The question is which of 14 crystals of space group I-4m2 has a mean nearest-neighbour distance of 2.4076 Å, within 0.0400 Å. The mean nearest-neighbour distance is calculated with MACE-MPA-0 in MACE, one candidate at a time. Each candidate's mean atomic mass, which is known in advance, appears in the following table.

| candidate | mean atomic mass (u) |
|---|---|
| CsCoCuS2 | 63.90 |
| PbSb | 164.48 |
| LaGdV2O8 | 43.84 |
| CaNiCuP2 | 44.85 |
| HfTiS4 | 59.10 |
| AlB2N3 | 15.10 |
| MgCoPCl | 37.42 |
| NiCu2Ag | 73.41 |
| Si4SnC5 | 29.11 |
| Si9Pb | 46.00 |
| Zn4CdTe5 | 101.19 |
| ScTaSi2O8 | 34.17 |
| Cd3Te2S | 104.08 |
| GdErV2O8 | 46.20 |

The choice was guided by earlier results for crystals of space group I-4m2, in which a higher mean atomic mass usually accompanied a larger mean nearest-neighbour distance. For GdErV2O8, the first crystal calculated, the mean nearest-neighbour distance is 1.8411 Å. As the value is below the target, Zn4CdTe5 is chosen next for its higher mean atomic mass of 101.19 u, and it gives 2.7099 Å. From the last two results, a linear estimate points to a mean atomic mass of about 82.06 u. Among the crystals not yet calculated, NiCu2Ag lies nearest, at 73.41 u, and gives 2.6476 Å. Too high a value calls for a lower mean atomic mass, so HfTiS4, with 59.10 u, follows and gives 2.4395 Å. This crystal is therefore the one that was sought, and the search ended there.